This section asks what thickness of a film with (110) faces brings the mean nearest-neighbour distance of Ca4ZnO5 (I4/m) to 2.2363 Å. A tolerance of 0.0050 Å applies, and the calculations use PBE in Quantum ESPRESSO. Runs can be carried out at 5.3, 10.6, 15.9 and 21.1 Å, and at no other setting.

The first setting tried is 5.3 Å. It gives 2.1475 Å. The opening run, at an outermost setting, returned a value below the target. All remaining candidates lie on one side of it. The search continues with 15.9 Å, which gives 2.2379 Å. This result is within the tolerance. No further run is needed.